Candidates are calculated one after another until one has a Young's modulus of 305.13 GPa, within 8.00 GPa. The pool holds 11 crystals that contain carbon. The method is PET-MAD-S 1.6 in UPET.

Each candidate has a formation energy from earlier calculations. These values are collected in the table.

```
candidate  structure  formation energy (eV/atom)
Zr4HfC2N3         Cm                      -1.677
Si12GeC3       I-4m2                       0.245
ZrTa5CN5        P3m1                      -1.257
Ge4Pb7C3         R3m                       0.883
WMoSiC          Pmm2                       0.010
TaNbVC3        P-3m1                      -0.659
Ta3Nb3C2N         P3                      -0.794
V2SiC           R-3m                      -0.530
HfMoSiC          R3m                      -0.472
LaAl3C3     P6_3/mmc                      -0.310
Nb2V2CN3          Cm                      -1.053
```

The choice of candidate follows a rule for crystals that contain carbon. In earlier results, a higher formation energy mostly came with a lower Young's modulus.

The search starts with Ta3Nb3C2N. The result is 261.93 GPa. The target is higher. Hence Nb2V2CN3 is tried, whose formation energy is lower at -1.053 eV/atom. Its value is 300.85 GPa. With this result the search is complete after two runs. This crystal is the answer.